Determination of the biaxial strain in the (0001) plane that yields a prescribed density in CdZnS2 (P3m1)

For CdZnS2 (P3m1), the biaxial strain in the (0001) plane giving a density of 4.64 g/cm³ within 0.01 g/cm³ is searched for, using PBE as implemented in the unnamed plane-wave code. The settings considered here are restricted to -4.5, -3, -1.5 and 0 %.

Starting at 0 %, the calculation gives 4.36 g/cm³. It is known that stretching a crystal usually lowers its density. With the current value too low, the calculation was therefore repeated at −1.5 %, which yielded 4.45 g/cm³. A linear estimate from the last two runs places the target near −4.7 %. The closest setting available is −4.5 %, and it yields 4.64 g/cm³. With 4.64 g/cm³ at −4.5 %, the target is met within the tolerance.